At which pressure does the volume per atom of Hg2PbP2 (P-4m2) come to 23.7 Å³, within 0.1 Å³? We answer this with calculations using PET-MAD-S 1.6 in UPET 0.3.1. Calculations were possible only at 0, 1.5, 3 and 6 GPa.

Starting with 6 GPa, we get 21.9 Å³. The value so far is too low. Since pressure lowers the volume per atom, the next setting should lie on the side that corrects this, so we try 3 GPa, which gives 22.7 Å³. From the last two runs, a linear estimate gives about -0.7 GPa. We take the nearest available setting, 0 GPa, and obtain 23.6 Å³. Since the result now agrees with the target within the tolerance, no further runs are needed.